The density of states near the Fermi level of VNi4Mo (C2/m) as a function of share of Ni replaced by Co: search for the target value

Sought is the share of Ni replaced by Co at which VNi4Mo (C2/m) has a density of states near the Fermi level of 1.10 states/eV per atom, within 0.04 states/eV per atom. Calculations with revPBE in SIESTA are used. Only 0, 25, 50, 75 and 100 % are supported as settings for new runs.

The calculation at 75 % yields 1.27 states/eV per atom. The value is too high. To find which way to go, a run at 100 % is made, giving 1.32 states/eV per atom. This moved away from the target, so the next run is made at 50 % on the other side, yielding 1.21 states/eV per atom. From a straight line through the last two results, the target is expected at about 0 %. The run at 0 %, the nearest possible, gives 0.83 states/eV per atom. The linear estimate based on the last two runs is 36 %. Taking the nearest available setting, 25 %, yields 1.02 states/eV per atom. No setting meets the target. The target of 1.10 states/eV per atom lies between the results for the neighbouring settings 25 % and 50 %, but neither result is within the tolerance. The closest is 25 %, with 1.02 states/eV per atom. A straight-line interpolation between the two reaches the target at about 36 %.

Listed below are all of the runs mentioned, in the order in which they were performed.

| share replaced (%) | DOS within 0.4 eV of the Fermi level (states/eV per atom) |
|---|---|
| 75 | 1.27 |
| 100 | 1.32 |
| 50 | 1.21 |
| 0 | 0.83 |
| 25 | 1.02 |